Setting the volume per atom of GaInAsP (Cm) by biaxial strain in the (010) plane

At which biaxial strain in the (010) plane does the volume per atom of GaInAsP (Cm) reach 23.104 Å³, within 0.050 Å³? PBEsol calculations in VASP answer this. The accessible settings are limited to -3, -2, -1 and 0 %.

A first calculation at 0 % returns 24.023 Å³. The value so far is too high. Since stretching a crystal usually gives it more volume, the next run uses -1 %, which gives 23.705 Å³. Drawing a straight line through the last two points puts the target near -2.9 %. At -3 %, the nearest available setting, the value is 23.112 Å³. That result meets the target of 23.104 Å³ within the tolerance. The search stops after three runs.